We seek the thickness of a film with (11-20) faces that brings the surface energy of ScGaN2 (P3m1) to 1.427 J/m². The tolerance is 0.003 J/m². Calculations use PET-OMAD-S in UPET. Calculations are available only at 5, 6.7, 8.4 and 10.1 Å.

We start at 8.4 Å. This gives 1.417 J/m². The result is too low. To find the direction, we run at 10.1 Å and obtain 1.393 J/m².

The value moved away from the target. We go to the other side, to 5 Å, and obtain 1.524 J/m². Since the target lies between the runs at 5 Å and 8.4 Å, we choose 6.7 Å. It gives 1.425 J/m². The tolerance is met, and the search ends here.